We determine the biaxial strain in the (001) plane at which the mean nearest-neighbour distance of SiGe3 (P2_1/m) reaches 2.391 Å to within 0.002 Å, using PBEsol calculations performed with GPAW. Runs could be performed exclusively at -2, -1, 0, +1 and +2 %, and no intermediate settings were considered.

The search starts at +2 % and returns 2.434 Å. The value obtained so far is too high. Since stretching a crystal usually moves its atoms apart, the next run used +1 %, which gave 2.427 Å. The last step went in the right direction but not far enough, so the next run is made further on, at 0 %. It gives 2.415 Å. The straight line through the preceding two runs meets the target at roughly -2.0 %. At the nearest available setting, -2 %, the result is 2.392 Å. The value thus meets the target of 2.391 Å within the stated tolerance, and the search ends here after four runs.

A summary of all runs, arranged in the order in which they were made, is provided below.

| strain (%) | mean nearest-neighbour distance (Å) |
|---|---|
| 2 | 2.434 |
| 1 | 2.427 |
| 0 | 2.415 |
| -2 | 2.392 |